This page records a search for the pressure that brings the lattice parameter a of YScAlN3 (P2/c) to 7.59 Å (tolerance 0.01 Å), using PET-MAD-S 1.6+D3(BJ) in UPET. The only settings available for runs are 0, 5, 10 and 15 GPa.

At 0 GPa the result is 7.76 Å. The result so far is too high. Since pressure usually shortens the lattice parameters, I moved to 5 GPa, which gives 7.69 Å. From a linear estimate over the last two runs, the target should be near 12.1 GPa. The nearest setting I can use is 10 GPa: 7.64 Å. By a straight line through the two latest results the target lies at about 15.0 GPa. At 15 GPa, the closest available, I get 7.59 Å. That is close enough to 7.59 Å, so I ended the search here.